Which biaxial strain in the (111) plane gives Cr4AlCuS8 (F-43m) a volume per atom of 17.305 Å³, within 0.040 Å³? We address this with PBEsol calculations in VASP. Calculations are available only at -2, -1, 0, +1 and +2 %.

We start at 0 %. This gives 16.896 Å³. The result to date is too low. The next step follows from the fact that stretching a crystal usually gives it more volume. Setting +2 % gives 17.292 Å³. This agrees with the target within the tolerance, and the search ends.